At which biaxial strain in the (0001) plane does the mean nearest-neighbour distance of LiNbO3 (R3c) come to 1.918 Å, within 0.001 Å? Calculations with PBE in Quantum ESPRESSO 7.5 are used to answer this. Runs are possible at -1.5, -0.75, 0, +0.75 and +1.5 % only, so the answer has to be one of these settings.

A first run is made at 0 % and gives 1.924 Å. The value so far is too high. Since stretching a crystal usually moves its atoms apart, the next setting is -0.75 %, which gives 1.918 Å. With this value inside the tolerance, the search stops after two runs.